At which strain along [110] under uniaxial stress does BP (zinc blende) have a mean nearest-neighbour distance of 1.9494 Å, within 0.0010 Å? To find out, we run r2SCAN+D3(BJ)-ATM calculations in the unnamed code at several settings. Calculations are available only at -2, -1, 0, +1 and +2 %, so the answer has to be chosen from among these settings.

A first calculation at 0 % yields 1.9584 Å.

As the value we have is too high, we use the fact that stretching a crystal usually moves its atoms apart to decide where to go next. This points to −1 %, for which the calculation gives 1.9489 Å.

This is within the tolerance, so the search ends here after two runs.